The density of Ba3ZrTi2O9 (Pmm2) should reach 6.10 g/cm³, within 0.01 g/cm³. The strain along [001] under uniaxial stress needed for this is found from PBEsol calculations in VASP 6.6.1. Calculations are available only at the following settings: -2, -1, 0, +1 and +2 %.

At 0 %, the first run yields 6.13 g/cm³. The value so far is too high. Since stretching a crystal usually lowers its density, the next run uses +2 %, which gives 6.06 g/cm³. A linear estimate from the last two runs points to about +0.9 %. The closest setting available is +1 %, which gives 6.10 g/cm³. The value falls inside the tolerance around the target, 6.10 g/cm³, and the search ends.